# Matching a required static permittivity among crystals that contain iodine

Which of 17 crystals that contain iodine reaches a static permittivity of 15.7, within 0.4? Candidates are calculated one after another with PBEsol in VASP.

The minimum direct gap of each candidate is known from earlier calculations and is listed below.

| candidate | structure | minimum direct gap (eV) |
|---|---|---|
| LiI | zinc blende | 4.3 |
| CsRbI2 | P4/mmm | 3.5 |
| LiI | wurtzite | 4.3 |
| SrBiIO2 | Cmcm | 3.2 |
| CsI | CsCl type | 3.9 |
| CaI2 | Pnnm | 3.3 |
| BaSrIN | R3m | 1.5 |
| K5ICl4 | R-3m | 3.5 |
| Ca2BiI | P3m1 | 1.5 |
| CsRbI2 | P-3m1 | 3.8 |
| KTlI2 | P-3m1 | 2.8 |
| Ca2AsI | R-3m | 1.7 |
| LiCuI2 | Pmn2_1 | 2.0 |
| Cs2IBr | Heusler | 4.1 |
| MgAlSe2I | P2/m | 1.4 |
| CaLi4Se2I2 | P4/mmm | 2.3 |
| SrICl | half-Heusler | 4.1 |

In earlier results for crystals that contain iodine, the minimum direct gap and the static permittivity mostly move in opposite directions. A candidate with a larger minimum direct gap is therefore expected to have a lower static permittivity. K5ICl4 is calculated first and gives 5.4. To raise the value, MgAlSe2I (minimum direct gap 1.4 eV, so smaller) is tried: 15.8. That meets the target within the tolerance. This crystal is the one sought, and the search ends here.